**Looking for the right surface energy among films that contain magnesium**

We are looking for a crystal with a surface energy of 0.802 J/m², within 0.040 J/m², among 13 films that contain magnesium. The surface energy of each candidate is calculated with PBE in the unnamed code, one by one.

The table below collects the mean nearest-neighbour distance of each candidate, taken from earlier calculations.

| candidate | crystal structure | film | mean nearest-neighbour distance (Å) |
|---|---|---|---|
| Mg2ZnSi3N6(010) | Cm | 13.8 Å | 1.78 |
| MgCdO2(10-10) | R-3m | 5.4 Å | 2.00 |
| Mg5TeSe3S(100) | Imm2 | 4.3 Å | 2.49 |
| MgBe3O4(11-20) | P3m1 | 5.7 Å | 1.62 |
| La6MgIn(010) | Cm | 9.4 Å | 3.38 |
| MgZn3Se2S2(11-20) | P3m1 | 6.0 Å | 2.37 |
| MgCdSe2(11-20) | R3m | 6.5 Å | 2.57 |
| MgCd3HgTe5(100) | Imm2 | 4.7 Å | 2.78 |
| Mg4Te3Se(11-20) | P3m1 | 6.8 Å | 2.68 |
| MgSiP2(110) | I-42d | 16.2 Å | 2.31 |
| Mg2ZnO3(001) | Immm | 4.5 Å | 2.10 |
| Li2Mg(100) | Cmcm | 9.8 Å | 2.86 |
| Mg4TeSe3(11-20) | R3m | 4.3 Å | 2.54 |

Among films that contain magnesium, a larger mean nearest-neighbour distance has mostly gone together with a lower surface energy in earlier results. That helps decide which candidate to try.

The search begins with Li2Mg(100), giving 0.587 J/m². Since the value falls short, we look for a smaller mean nearest-neighbour distance and choose Mg4Te3Se(11-20), with 2.68 Å. Its result is 0.310 J/m². With Mg4Te3Se(11-20), the value moved away from the target rather than toward it. The mean nearest-neighbour distance is a guide, not the whole answer, so we carry on. Since the value falls short, we look for a smaller mean nearest-neighbour distance and choose MgSiP2(110), with 2.31 Å. Its result is 0.779 J/m². This crystal fits the target of 0.802 J/m², and the search ends here.